We want to find the share of Cr replaced by Co at which CrSBr (single layer) has a film height of 5.50 Å, within 0.01 Å. To find it, we use calculations with PET-OMat-S, carried out in UPET. Calculations are available only at the following settings: 0, 25, 50, 75 and 100 %.

At 100 %, the first calculation gives 5.43 Å. Since the first run already sat at one end of the range of settings and its value was too low, the remaining candidates all lie on one side of it. Of these, 50 % comes next, and it gives 5.56 Å. If we draw a straight line through the last two results, it meets the target near 73 %. We run at 75 %, the closest setting available, and obtain 5.49 Å. With this, the target of 5.50 Å is met within the tolerance, and the search is complete.